The task is to identify, among 9 crystals of space group P-3m1, a crystal whose minimum direct gap equals 1.29 eV within 0.10 eV. Calculations are performed with LDA in VASP 6.6.1 for one candidate at a time. Earlier calculations provide the volume per atom for every candidate, and these values are collected in the table below.

| candidate | volume per atom (Å³) |
|---|---|
| Lu2O3 | 11.829 |
| SrMg2As2 | 23.859 |
| SrMg2Sb2 | 28.799 |
| SrMg2N2 | 13.816 |
| BaCa2Bi2 | 38.090 |
| Mg2CdO3 | 10.222 |
| SrMg2P2 | 22.132 |
| Na3LiS4 | 19.144 |
| YScAl2O6 | 10.738 |

Among crystals of space group P-3m1, a larger volume per atom has in earlier results mostly gone together with a smaller minimum direct gap. The search uses this to decide which candidate to try.

As the first candidate we take SrMg2Sb2. Its minimum direct gap comes out at 1.52 eV. To bring the value down toward the target, a crystal with a larger volume per atom is chosen next: BaCa2Bi2, at 38.090 Å³, which gives 1.33 eV. The crystal therefore matches the target within the tolerance and is the one the search was looking for.